The task: find the pressure at which Mg2Si (antifluorite) has a transverse speed of sound of 4.807 km/s, give or take 0.009 km/s. Calculations with PBEsol, run in Quantum ESPRESSO, will answer it. For this question, the allowed settings are 0, 2, 4 and 6 GPa. A run at any other setting is not possible.

Starting at 6 GPa, the result is 4.994 km/s. At this point the search has one direction open: the first run used an end setting and its value was too high. So 2 GPa is next, and it gives 4.889 km/s.

From the last two runs, a linear estimate puts the target at roughly -1.1 GPa. We take 0 GPa, the nearest available setting, and obtain 4.813 km/s. This result is close enough to the target of 4.807 km/s, and the search stops here after three runs.